Finding the pressure that gives BAs (zinc blende) a target volume per atom

Goal of this workflow: a volume per atom of 12.52 Å³ (within 0.04 Å³) for BAs (zinc blende), reached by adjusting the pressure. Each run is a GFN1-xTB calculation in tblite 0.8.0. Only the following settings are available for runs: 0, 2.5, 5, 7.5 and 10 GPa.

Our first setting is 0 GPa, which gives 13.06 Å³.
So far the value is too high, and pressure lowers the volume per atom. That points to 5 GPa as the next setting, and it gives 12.68 Å³.
Going by a straight line through the two latest results, the target should be at roughly 7.1 GPa. So we take 7.5 GPa, the nearest available, and obtain 12.51 Å³.
That is close enough to 12.52 Å³, and the search ends after three runs.

For reference, here are all of the runs from this section in the order they were made.

```
pressure (GPa)  volume per atom (Å³)
0                              13.06
5                              12.68
7.5                            12.51
```